The aim here is to find the strain along [0001] under uniaxial stress at which the mean nearest-neighbour distance of Co3NiCu (R3m) reaches 2.494 Å, within 0.002 Å. The calculations use SevenNet-0 in SevenNet. The settings available for the runs were -1.6, -0.8, 0, +0.8 and +1.6 %, and no others.

Starting with 0 %, we get 2.483 Å. The value so far is too low. Since stretching a crystal usually moves its atoms apart, the next setting should lie on the side that corrects this, so we try +0.8 %, which gives 2.494 Å. Since the result now agrees with the target within the tolerance, no further runs are needed.